### Finding the biaxial strain in the (0001) plane at which Zn3SeS2 (P3m1) reaches a given density

A value of the biaxial strain in the (0001) plane is looked for at which the density of Zn3SeS2 (P3m1) lies within 0.01 g/cm³ of 4.49 g/cm³. The calculations are done in VASP 6.6.1 with PBEsol. For this question, the settings at which runs can be carried out are 0, +1.2, +2.4 and +3.6 %, and no others.

To begin with, a calculation is made at 0 %. It gives 4.63 g/cm³.

A value that is too high has been obtained. As stretching a crystal usually lowers its density, the next run is made at +1.2 %. This run yields 4.56 g/cm³.

By a linear estimate through the last two points, about +2.4 % would be needed. The run is therefore made at +2.4 %, the nearest available setting, and gives 4.48 g/cm³.

This is within the tolerance, so the search is complete.

For reference, every run made so far is given below, in order.

| strain (%) | density (g/cm³) |
|---|---|
| 0 | 4.63 |
| 1.2 | 4.56 |
| 2.4 | 4.48 |